The search is for a crystal among 14 crystals of two elements whose longitudinal speed of sound is 10.3 km/s, within 0.3 km/s. Candidates are calculated one at a time with SevenNet-l3i5 in SevenNet 0.13.0.

The candidates and their known mean atomic masses are as follows.

| candidate | structure | mean atomic mass (u) |
|---|---|---|
| NbMo | CsCl type | 94.43 |
| Fe7Cu | Fm-3m | 56.81 |
| PbSe | rock salt | 143.09 |
| InN | rock salt | 64.41 |
| Sr5Ca3 | I4/mmm | 69.79 |
| NiF2 | P4_2/mnm | 32.23 |
| Ni4Ru5 | I4/mmm | 82.24 |
| Al2O3 | R-3c | 20.39 |
| TiB2 | P6/mmm | 23.16 |
| ZrHf | WC type | 134.86 |
| Si9Sn | I-4m2 | 37.15 |
| Co5Pd | P4/mmm | 66.85 |
| InN | zinc blende | 64.41 |
| GaNi3 | Cu3Au type | 61.45 |

Earlier results for crystals of two elements show that those with a higher mean atomic mass mostly have a lower longitudinal speed of sound. This relation guides the choice among the candidates.

1. The first candidate is InN (zinc blende), whose longitudinal speed of sound comes out as 5.3 km/s.
2. This is too low, so a crystal with a lower mean atomic mass comes next: TiB2, with a mean atomic mass of 23.16 u. It gives 10.5 km/s.

The value matches 10.3 km/s within the tolerance, so this is the crystal sought.